Out of 11 crystals that contain palladium, we wanted the one whose density is 9.289 g/cm³, give or take 0.200 g/cm³. Each candidate was calculated in turn with MACE-MPA-0, using MACE.

The table below gives the mean atomic mass of each candidate, which was known in advance.

```
candidate	structure	mean atomic mass (u)
Fe3CoNi5Pd3	Pmm2	69.9
AuPdSn4Bi4	C2	161.4
MnFe4Pd2Pt	Pmmm	85.8
FePd2Rh	Heusler	92.9
TiPdPt2	P4mm	136.1
LiGaPdCl6	P-31c	44.0
Pd3PtRu2Si3	Amm2	89.0
Pd7RhMo	Fmm2	104.9
Pd2PtIrGe4	Pm	111.3
CoNi5Pd2Si8	Pm	49.4
CoPd2RuSi8	P4mm	49.8
```

For crystals that contain palladium, earlier results suggest a trend: the mean atomic mass and the density tend to rise together, so those with a higher mean atomic mass mostly have a higher density. This guides which one to pick. The first candidate is CoNi5Pd2Si8, and its density comes out at 6.465 g/cm³. The result is below the target. I therefore moved to a crystal with a higher mean atomic mass, namely MnFe4Pd2Pt (85.8 u), which gives 10.405 g/cm³. A straight line through the last two results puts the target at a mean atomic mass of about 75.5 u. Of the crystals left, Fe3CoNi5Pd3 comes nearest (69.9 u), and it gives 9.298 g/cm³. This is close enough to the target of 9.289 g/cm³, so the search ends here, after three runs.